We search 11 crystals of four elements for one whose mean nearest-neighbour distance equals 2.508 Å within 0.040 Å. Each candidate in turn gets a calculation with PET-OMat-S in UPET. We start from the mean atomic mass of each candidate, which the table gives:

| candidate | mean atomic mass (u) |
|---|---|
| Li2TaVO6 (R-3) | 34.2 |
| Ga2In2AsP3 (Cm) | 67.1 |
| CsRbSn2Br6 (P4/mmm) | 93.5 |
| BaFe2PbO6 (P4/mmm) | 55.2 |
| Mg2ZnCoF8 (P-1) | 27.1 |
| NaNbSO2 (P4/mmm) | 36.0 |
| AlIn3AsP3 (Pm) | 67.4 |
| LiVNCl (P-6m2) | 26.8 |
| Ga6Sb2As3P (P1) | 76.5 |
| GeBiSbTe4 (C2/m) | 130.5 |
| In2Au2SnSb (R3m) | 144.0 |

Earlier results for crystals of four elements guide the search. In these crystals, the mean nearest-neighbour distance is mostly larger when the mean atomic mass is higher. The first candidate, Ga2In2AsP3, gives 2.450 Å. Too low, so we pick a crystal with a higher mean atomic mass, namely Ga6Sb2As3P at 76.5 u. It yields 2.483 Å. So the search ends here, with the crystal it looks for.